This section determines the shear strain between [1-100] and [11-20] at which SiC (wurtzite) attains a band gap of 1.909 eV, with a tolerance of 0.010 eV. All runs use PBEsol in SIESTA. The settings open to calculation are 0, +1.5, +3 and +4.5 %.

We begin at 0 %. The result is 2.142 eV.

With the first run at the edge of the range and its value too high, one side of the range is closed. The next run is at +3 %. Its value is 2.005 eV.

By a linear estimate, the target lies at about +5.1 %. The closest setting we can use is +4.5 %, which gives 1.916 eV.

The tolerance is satisfied. The search therefore ends.